# Density of WSeS (P3m1) as a function of biaxial strain in the (0001) plane

Goal: find the biaxial strain in the (0001) plane at which the density of WSeS (P3m1) reaches 8.90 g/cm³, within 0.02 g/cm³. Calculations with GFN1-xTB in tblite. The available settings are 0, +0.8, +1.6 and +2.4 %, and no others can be run.

The first calculation, at 0 %, returns 9.14 g/cm³. Current result: too high. Because stretching a crystal usually lowers its density, +0.8 % is the setting to try next. The run gives 9.02 g/cm³.

Drawing a line through the last two results gives about +1.60 %. At +1.6 % the result is 8.90 g/cm³. This result is close enough to 8.90 g/cm³, and the search ends.